We look for the biaxial strain in the (001) plane that brings the band gap of Ta2O5 (C2/c) to 3.525 eV, allowing a tolerance of 0.007 eV. The calculations use r2SCAN in VASP. Calculations are available only at 0, +0.5, +1 and +1.5 %, so the answer has to be one of these settings.

We begin at +0.5 % and obtain 3.575 eV. This is too high, and a single run does not tell us which way to move, so a second run is made at +1.5 %. It gives 3.506 eV. A straight line through the last two runs reaches the target at about +1.22 %. The nearest available setting is +1 %, which gives 3.540 eV. The results for the adjacent settings +1 % and +1.5 % straddle 3.525 eV, and neither is close enough. Of the two, +1 % is nearer, giving 3.540 eV. Drawing a straight line between the two results, one would expect to reach the target at about +1.22 %.

The following table summarises each run in turn, from first to last.

```
strain (%)	band gap (eV)
0.5	3.575
1.5	3.506
1	3.540
```